Using LDA in GPAW 26.7.0, we search 15 films with (11-20) faces for one with an ionisation energy of 5.924 eV, allowing a deviation of 0.050 eV. Candidates are calculated one at a time. Note the two steps: the structures were relaxed with r2SCAN, and the properties were calculated afterwards with a different method.

Earlier calculations give the band gap for every candidate, as shown in the following table.

```
candidate	crystal structure	film	band gap (eV)
AlP(11-20)	wurtzite	11.6 Å	1.8
AlGaSbAs(11-20)	R3m	8.3 Å	0.9
YH2Cl(11-20)	P6/mmm	15.2 Å	0.6
GaInAs2(11-20)	P3m1	8.3 Å	1.1
Si4GeSn(11-20)	P3m1	8.1 Å, H-capped	1.1
GaAlAs2(11-20)	P3m1	8.0 Å	1.5
GaInF6(11-20)	R-3	12.9 Å	3.1
ZrSiC2(11-20)	R3m	9.9 Å	0.7
AlGa2Sb2As(11-20)	P3m1	4.2 Å	1.3
Al2AsP(11-20)	R3m	3.9 Å	2.1
GaBP2(11-20)	R3m	3.5 Å	1.5
MgO(11-20)	wurtzite	9.9 Å	3.1
ZnCdTe2(11-20)	P3m1	6.6 Å	1.8
Al2GaSb3(11-20)	P3m1	8.7 Å	0.7
Cd2HgTeS2(11-20)	P3m1	8.6 Å	1.1
```

Among films with (11-20) faces, earlier results suggest that the ionisation energy is mostly higher when the band gap is larger. The search makes use of this trend.

For GaAlAs2(11-20), the first candidate, the calculated ionisation energy is 5.460 eV.

Too low. The next choice is AlP(11-20), with a larger band gap of 1.8 eV, and it yields 5.904 eV.

Since this is close enough to 5.924 eV, we have found the crystal and stop here after two runs.